This section searches 10 crystals of space group C222 for one with a shear modulus of 125.24 GPa. A deviation of 0.60 GPa is allowed. Each candidate is calculated separately with GFN1-xTB in tblite. Earlier calculations give the volume per atom for every candidate. We collect them in the following table.

```
candidate   volume per atom (Å³)
Si8GeSnC10                  11.5
AlGa2As3                    23.2
In3AsP2                     27.0
Al4GaInP6                   22.3
In6P5N                      24.9
Al3As2P                     21.5
AlGa2In2P5                  23.5
Si4GeSn                     23.8
Si2Ge3Sn                    24.4
In3As2P                     27.5
```

Earlier results for crystals of space group C222 show a trend. Those with a larger volume per atom mostly have a lower shear modulus. We use this to guide the choice.

The search begins with In6P5N. Its shear modulus is 25.43 GPa. Since the value is too low, the search moves to a smaller volume per atom. The next candidate is Si8GeSnC10, with 11.5 Å³. It gives 125.57 GPa. The result lies within the tolerance. This crystal is the answer, found after two runs.